The objective was a minimum direct gap of 2.484 eV, within 0.200 eV, from one of 12 crystals that contain tungsten. Candidates were calculated one after another in GPAW 26.7.0 with revPBE. The geometries used were taken from prior relaxations with PBEsol. For all candidates, the mean atomic mass was available beforehand, as listed below.

| candidate | mean atomic mass (u) |
|---|---|
| WGeO5 (I4mm) | 48.1 |
| W2MoO9 (Cmmm) | 50.6 |
| ZnWO4 (F-43m) | 52.2 |
| WSnO5 (Pmm2) | 54.6 |
| WO3 (ReO3 type) | 58.0 |
| WO3 (P6/mmm) | 58.0 |
| BaSr2TiWO8 (R3m) | 51.7 |
| HfWO5 (Pmma) | 63.2 |
| WO3 (P4/ncc) | 58.0 |
| Li2WO4 (spinel) | 37.4 |
| WBi2O6 (Cmce) | 77.5 |
| LiInW2O8 (C2/c) | 51.5 |

The choice was guided by earlier results for crystals that contain tungsten, among which a higher mean atomic mass mostly went with a smaller minimum direct gap.

W2MoO9 was calculated first. Its minimum direct gap came out at 1.029 eV.

Since the value fell short of the target, Li2WO4 was chosen for its lower mean atomic mass of 37.4 u. The result was 4.707 eV.

A linear estimate from the last two results placed the target near a mean atomic mass of 45.4 u. The closest remaining candidate, WGeO5 at 48.1 u, returned 2.357 eV.

This crystal satisfied the criterion, and the search was closed.